# Screening of crystals of two elements for a target density

Target: a density of 12.64 g/cm³, within 0.30 g/cm³, among 8 crystals of two elements. Each candidate is calculated separately with LDA in the unnamed plane-wave code. For all candidates the mean atomic mass is available in advance, as listed below.

\begin{tabular}{lrr}
\hline
candidate & structure & mean atomic mass (u) \\
\hline
Zr3Si2 & P4/mbm & 66.0 \\
NbAs2 & C2/m & 80.9 \\
AgCl & rock salt & 71.7 \\
Na3Hg & I4/mmm & 67.4 \\
Ti3Al & P-6m2 & 42.6 \\
MgF2 & Pa-3 & 20.8 \\
ReSb & rock salt & 154.0 \\
PbS & WC type & 119.6 \\
\hline
\end{tabular}

Among crystals of two elements, a higher mean atomic mass mostly goes with a higher density, according to earlier results. The choice of the next candidate follows this trend.

First, NbAs2 is calculated, giving 7.73 g/cm³.

Too low. Moving to a higher mean atomic mass, ReSb (154.0 u) is calculated next and gives 13.20 g/cm³.

Since the result exceeds the target, the search turns to PbS, whose mean atomic mass is lower, at 119.6 u. Its result is 7.93 g/cm³.

The closest result was that of ReSb, 13.20 g/cm³. By the computed values and the search rule, the wanted mean atomic mass lies between 119.6 u and 154.0 u. The list of untried candidates contains none in this range, and the search ends here without a match.